At which pressure does the volume per atom of BiSbS3 (Immm) come to 22.091 Å³, within 0.100 Å³? This question is answered here with r2SCAN+D3(BJ) calculations in VASP 6.6.1. Only the settings 0, 2, 4 and 6 GPa were available for the runs.

At 0 GPa, the first calculation gives 24.552 Å³.
It is known that pressure lowers the volume per atom. As the current value was too high, this pointed towards 4 GPa, and that run returned 22.697 Å³.
Drawing a straight line through the last two results, the target would be reached at about 5.3 GPa. The closest setting available is 6 GPa, and it gives 22.112 Å³.
Since this result lies within the tolerance, the search was complete after three runs.